**Finding the share of Ba replaced by Sr at which BaO2 (I4/mmm) reaches a given lattice parameter c**

The task is to determine at which share of Ba replaced by Sr the lattice parameter c of BaO2 (I4/mmm) comes to 6.779 Å within 0.008 Å. Each run is an HSE06 calculation in the unnamed plane-wave code. The setting cannot be varied freely here, because results can be obtained at 0, 25, 50, 75 and 100 % and at no other values.

A first calculation at 0 % yields 6.857 Å. The first run sat at the very edge of the available settings, and its value came out too high. That leaves only one direction in which to move, so the next run uses 50 %. The result is 6.778 Å.

This is within the tolerance of the target, so the search ends here. Interpolation between the calculated points puts the setting for exactly 6.779 Å at roughly 49.4 %.